This entry documents a search for the share of In replaced by Al at which InSb (zinc blende) attains a lattice parameter a of 6.61 Å (tolerance 0.02 Å), using MACE-MPA-0 in MACE 0.3.16. The search is restricted to the computed settings, namely 0, 25, 50, 75 and 100 %.

At 75 %, the initial calculation yields 6.30 Å. Being too low, the result calls for a second run. With no direction known from one run, 25 % is chosen, giving 6.50 Å. The last step moved in the right direction but not far enough. The next run, at 0 %, gives 6.61 Å. This value lies within the tolerance of the target, and the search stops after three runs.